We are looking for a Debye temperature of 277.7 K, within 20.0 K, among 10 crystals of two elements. The Debye temperature is calculated for one crystal at a time, with WC in SIESTA 5.4.2.

From earlier calculations we already know the mean nearest-neighbour distance of every candidate:

| candidate | structure | mean nearest-neighbour distance (Å) |
|---|---|---|
| GeSn | P-3m1 | 2.637 |
| Al3Sn | Cmmm | 2.987 |
| Si5Sn3 | P-43m | 2.479 |
| ZrO2 | P4_2/nmc | 2.086 |
| Cu5Ag3 | I4/mmm | 2.664 |
| VMn | CsCl type | 2.464 |
| HfC | rock salt | 2.307 |
| CuO | P4_2/mmc | 1.934 |
| In2S3 | R-3c | 2.572 |
| VN | rock salt | 2.047 |

For crystals of two elements, earlier results show the mean nearest-neighbour distance and the Debye temperature mostly moving in opposite directions, so a larger mean nearest-neighbour distance suggests a lower Debye temperature. That guides our choice. The first candidate is GeSn. Its Debye temperature comes out as 217.5 K. Since the result is too low, In2S3 comes next. Its mean nearest-neighbour distance of 2.572 Å is smaller. The calculation gives 264.2 K. That matches the target of 277.7 K, so the search ends with this crystal.